## Screening the maximum gap near the Fermi level of selenium-doped crystals

Which of 10 selenium-doped crystals reaches a maximum gap near the Fermi level of 0.390 eV, to within 0.050 eV? Candidates are calculated in turn with r2SCAN+D4 in the unnamed plane-wave code. Earlier calculations give the change in volume per atom of each candidate, listed in the table below.

```
candidate    crystal structure                      defect  change in volume (%)
AlAgO2                    R-3m  Se-doped, cell of 52 atoms                   3.4
InGaZnO4                   R3m  Se-doped, cell of 28 atoms                   0.7
In2S3                     R-3c  Se-doped, cell of 40 atoms                   0.7
LaCuO2                    R-3m  Se-doped, cell of 32 atoms                   3.8
ZnO                  rock salt  Se-doped, cell of 54 atoms                   3.3
AlIn4As2P3                 R3m  Se-doped, cell of 30 atoms                   2.0
Al4SbAs2P                P-42m  Se-doped, cell of 64 atoms                   0.3
InN                   wurtzite  Se-doped, cell of 48 atoms                   0.2
Al2In2SbAs3               Pmm2  Se-doped, cell of 32 atoms                   0.9
CaCu2S2                  P-3m1  Se-doped, cell of 45 atoms                   0.8
```

Within selenium-doped crystals, those with a larger change in volume per atom have mostly shown a larger maximum gap near the Fermi level in earlier results, and the selection follows this rule.

The first candidate is Se-doped AlAgO2, with a maximum gap near the Fermi level of 1.729 eV. This is too high, so a crystal with a smaller change in volume per atom is next: Se-doped In2S3, with 0.7 %. It gives 1.004 eV. Since the result exceeds the target, the next choice is Se-doped InN, whose change in volume per atom of 0.2 % is smaller. It yields 0.367 eV. This crystal is the one sought, which ends the search after three runs.